At which share of Ga replaced by Al the density of GaInSe2 (Cm) comes to 5.643 g/cm³, within 0.030 g/cm³, is settled here by calculations with PBE+D3(BJ) in Quantum ESPRESSO 7.5. Within this work, runs are possible at 0, 33.3, 66.7 and 100 % and at no other settings.

At 66.7 %, the first run yields 5.494 g/cm³.

This is too low, and a single run does not show which way to go, so a second run is made at 0 %. It gives 5.823 g/cm³.

A straight line through the last two runs reaches the target at about 36 %. The nearest available setting is 33.3 %, and it gives 5.652 g/cm³.

With this value inside the tolerance, the search is complete after three runs.